Task: pick out, from 9 crystals of space group P2/m, one with a maximum zone-centre phonon frequency without LO shift of 213.5 cm⁻¹ (within 5.0 cm⁻¹). The maximum zone-centre phonon frequency without LO shift comes from PET-MAD-S 1.6+D3(BJ) runs in UPET, one crystal per run. From earlier calculations we have the volume per atom of all candidates. The table lists them.

| candidate | volume per atom (Å³) |
|---|---|
| MgZnCl4 | 21.352 |
| HfPtS4 | 20.534 |
| ScAg2AsS4 | 18.966 |
| ZrPtS4 | 20.765 |
| CaCdI4 | 37.610 |
| ZrPtSn2Se8 | 25.158 |
| SnPb3I8 | 42.209 |
| TiPtS4 | 19.037 |
| ScAg2SbS4 | 20.002 |

Earlier work on crystals of space group P2/m helps here. In those crystals, the maximum zone-centre phonon frequency without LO shift mostly falls as the volume per atom rises. So we pick candidates accordingly.

1. Start with ZrPtSn2Se8. The calculated maximum zone-centre phonon frequency without LO shift is 238.3 cm⁻¹.
2. This is above the target. Next comes CaCdI4, whose volume per atom is larger: 37.610 Å³. It gives 210.9 cm⁻¹.

This is the crystal we were looking for.